The task is to find, among 13 crystals of four elements, a crystal whose effective electron mass is 0.51 mₑ within 0.08 mₑ. I run r2SCAN in VASP 6.6.1 for one candidate after another. Earlier calculations give the band gap for each candidate, as listed here.

| candidate | structure | band gap (eV) |
|---|---|---|
| AlGaIn3P5 | R3m | 1.20 |
| SrTi2PbO6 | Amm2 | 2.61 |
| MgZn2SeS2 | P3m1 | 2.27 |
| Bi4TeSeO4 | Cmmm | 0.46 |
| AlGa2InAs4 | P-4m2 | 0.87 |
| LiGaNiCl6 | P-31c | 1.77 |
| SrCaZr2O6 | P4/mmm | 3.88 |
| La2NiHgO6 | R-3 | 1.10 |
| Mg3Zn2CdO6 | P3m1 | 1.42 |
| KYSn2O6 | Amm2 | 2.25 |
| ZrHf2SiO8 | P-42m | 4.38 |
| ZnCd2Br4F2 | P4/mmm | 2.04 |
| Li2ZnSnS4 | I-4 | 2.73 |

Earlier results for crystals of four elements show that those with a larger band gap mostly have a larger effective electron mass. I use this to choose the next candidate.

The first candidate is MgZn2SeS2, and its effective electron mass comes out as 0.19 mₑ. Too low. The next candidate should have a larger band gap, so I pick Li2ZnSnS4 (2.73 eV), which gives 0.41 mₑ. I need a higher value, so I go to a crystal with a larger band gap. For SrCaZr2O6, with 3.88 eV, I get 0.52 mₑ. With this result I have found the crystal I was looking for.